**Crystals of 5 elements: selection by band gap**

Which of 10 crystals of 5 elements has a band gap of 1.61 eV within 0.10 eV? Candidates calculated in turn with r2SCAN+D3(BJ)-ATM using the unnamed plane-wave code.

Formation energy for each candidate, from earlier calculations:

```json
[
  {"candidate": "CaMg2ZnCd2Se6 (Cm)", "formation energy (eV/atom)": -1.182},
  {"candidate": "YScTaNbO8 (P2)", "formation energy (eV/atom)": -3.470},
  {"candidate": "Ga5In3Te2Se2S4 (P3m1)", "formation energy (eV/atom)": -0.598},
  {"candidate": "Zn3Al3SbAs2Se3 (Cm)", "formation energy (eV/atom)": -0.647},
  {"candidate": "Mg2Zn2SiSnO8 (Imm2)", "formation energy (eV/atom)": -2.328},
  {"candidate": "KLaZrSnO6 (I4/mmm)", "formation energy (eV/atom)": -2.985},
  {"candidate": "CuH12C4N20F2 (P4nc)", "formation energy (eV/atom)": -0.129},
  {"candidate": "CuH12C4I2N20 (P4nc)", "formation energy (eV/atom)": 0.007},
  {"candidate": "LaTaSiGeO8 (I-4m2)", "formation energy (eV/atom)": -2.819},
  {"candidate": "Cs4GeSnI7Cl5 (P1)", "formation energy (eV/atom)": -1.447}
]
```

The choice of candidates relies on earlier results for crystals of 5 elements, in which a higher formation energy has mostly come with a smaller band gap.

First candidate: LaTaSiGeO8. Band gap: 3.61 eV. Above target. The next candidate, CaMg2ZnCd2Se6, has a higher formation energy of -1.182 eV/atom and returns 2.08 eV. Estimate by straight line: formation energy ≈ -0.679 eV/atom. Next Zn3Al3SbAs2Se3 (-0.647 eV/atom): 1.54 eV. This crystal fits. No further candidates checked.